To find the biaxial strain in the (11-20) plane that brings the volume per atom of NbCrAlC (P-6m2) to 13.081 Å³ within 0.020 Å³, runs with PBEsol in Quantum ESPRESSO are made at several settings. Runs could be performed at 0, +0.8, +1.6 and +2.4 % and at no other settings.

Starting at +0.8 %, the value obtained is 12.768 Å³.

The value so far was too low. Since stretching a crystal usually gives it more volume, the next run moved to +2.4 %, which gave 13.068 Å³. That result is within the tolerance, and no further runs were needed.